### Finding a target mean nearest-neighbour distance among crystals of space group Cmme

The task is to find, among 9 crystals of space group Cmme, a crystal with a mean nearest-neighbour distance of 2.4418 Å, give or take 0.0100 Å. Calculations with EAM, carried out in LAMMPS 22 Jul 2025, are made for one candidate after another.

Below, the candidates are listed together with their mean atomic mass, which is already known.

```
candidate  mean atomic mass (u)
TaWMo4                    124.8
TaW                       182.4
AgW                       145.9
TiW                       115.9
TiMo                       71.9
AgMo                      101.9
WMo3                      117.9
FeCo                       57.4
Fe2Ni                      56.8
```

Earlier results for crystals of space group Cmme show that those with a higher mean atomic mass mostly have a larger mean nearest-neighbour distance as well. This trend guides the choice of which candidate to try next.

1. The first candidate is TiMo, and its mean nearest-neighbour distance comes out as 2.7297 Å.
2. Being above the target, the result points toward a lower mean atomic mass, so we calculate Fe2Ni (56.8 u) and find 2.4348 Å.

With that, the search is over, since this crystal matches the target within the tolerance after two runs.